Screening crystals of two elements for a set mean nearest-neighbour distance

Candidate by candidate, r2SCAN+rVV10 calculations in VASP 6.6.1 test 15 crystals of two elements for a mean nearest-neighbour distance within 0.040 Å of 1.827 Å. We already know the mean atomic mass for all candidates. Here are the values.

```
candidate         mean atomic mass (u)
WO3 (P4/ncc)                      58.0
SiGe7 (P-43m)                     67.1
WO2 (fluorite)                    71.9
ZrO2 (P4_2/nmc)                   41.1
SiC (P3m1)                        20.0
VO2 (fluorite)                    27.6
SO2 (Aea2)                        21.4
TiSe2 (P6_3mc)                    68.6
GaS (R-3m)                        50.9
ScCl (R-3m)                       40.2
NiO (rock salt)                   37.3
NbW3 (P2/m)                      161.1
LaIn (CsCl type)                 126.9
TiS2 (R3m)                        37.3
CrSe2 (Pa-3)                      70.0
```

Earlier results for crystals of two elements show that those with a higher mean atomic mass mostly have a larger mean nearest-neighbour distance as well. This trend guides the choice of candidates.

First up is NiO, yielding 2.088 Å. Since the value lies above the target, we choose SiC for its lower mean atomic mass, 20.0 u. Its result is 1.800 Å. With that, the search finds its crystal and ends.